**Finding the shear strain between [001] and [110] that gives Mg2Sn (antifluorite) a target minimum optical phonon frequency**

For Mg2Sn (antifluorite), I searched for the shear strain between [001] and [110] that brings the minimum optical phonon frequency to 176.1 cm⁻¹ ± 0.5 cm⁻¹. All runs used PET-OMAD-S in UPET. The available settings are limited to 0, +1.5, +3 and +4.5 %, and I have no runs at any other value.

The first run, at 0 %, gave 185.7 cm⁻¹. I started at the end of the available range and got a value that was too high. That leaves only the settings on one side, and I continued with +3 %, which gave 179.1 cm⁻¹. A straight line through the last two runs reaches the target at about +4.4 %. The nearest available setting is +4.5 %, which gave 175.9 cm⁻¹. The result lies within the tolerance of the target, so no further runs are needed.